## Matching a wanted density among crystals that contain lutetium

The search covers 16 crystals that contain lutetium, looking for one with a density of 11.0 g/cm³, within 0.3 g/cm³. Each candidate is calculated separately with PET-MAD-S 1.6 in UPET.

What is known in advance is the mean atomic mass of each candidate, given in the following table.

```
candidate   structure  mean atomic mass (u)
CsLuTeSe         Pmm2                128.61
LuTa2AlSe8         Cm                 99.63
Lu2ScGaO6       P-6m2                 56.06
LuNbO4          P-4m2                 55.31
Lu3InN4          C2/c                 86.97
Lu2TlAg       Heusler                165.55
LuGaIn2O6          R3                 57.03
CsLuS2           R-3m                 93.00
Lu6ZnInC2      P4/mmm                125.40
LuGaO3             R3                 58.54
LuYAuOs         F-43m                162.77
Lu3Ru2         P6_3/m                145.41
LuTiClO3         C2/m                 51.05
LuInCu2       Heusler                104.22
LuYAl4C4         P4/m                 41.98
Lu4AsPSe3       P-6m2                115.85
```

Earlier results for crystals that contain lutetium show that those with a higher mean atomic mass mostly have a higher density. This guides the choice of the next candidate.

First up is LuGaIn2O6, which gives 7.9 g/cm³. The result lies below the target. We move to a crystal with a higher mean atomic mass, LuInCu2 (104.22 u), and get 10.1 g/cm³. If the last two results are joined by a straight line, the target falls at a mean atomic mass of roughly 123.53 u. Of the remaining crystals, Lu6ZnInC2 (125.40 u) is nearest, and it yields 10.0 g/cm³. Contrary to the rule of thumb, Lu6ZnInC2 lands further from the target, a sign that mean atomic mass alone does not decide the outcome. We go on. Since the result is too low, the search turns to Lu3Ru2, whose mean atomic mass is higher at 145.41 u. Its result is 10.9 g/cm³. That matches the target of 11.0 g/cm³ within the tolerance, so the search ends with this crystal.